Biaxial strain in the (001) plane as a handle on the mean nearest-neighbour distance of Cs2BrCl (C2/m)

I looked for the biaxial strain in the (001) plane that brings the mean nearest-neighbour distance of Cs2BrCl (C2/m) to 3.591 Å, within 0.002 Å, using PBE in VASP 6.6.1. Runs are limited to -0.8, 0, +0.8 and +1.6 %, and no other settings are available.

The first run, at -0.8 %, gives 3.574 Å.

As the value is too low and stretching a crystal usually moves its atoms apart, the search shifts to 0 %. That run gave 3.586 Å.

That was a step in the right direction but too small. At +0.8 %, further on, the result is 3.595 Å.

The target of 3.591 Å falls between the results for 0 % and +0.8 %, two neighbouring settings, yet neither one is close enough. +0.8 % comes nearest at 3.595 Å. Interpolating linearly between them puts the target at roughly +0.44 %.

The table below gathers every run from the steps above, in chronological order.

<table>
<tr><th>strain (%)</th><th>mean nearest-neighbour distance (Å)</th></tr>
<tr><td>-0.8</td><td>3.574</td></tr>
<tr><td>0</td><td>3.586</td></tr>
<tr><td>0.8</td><td>3.595</td></tr>
</table>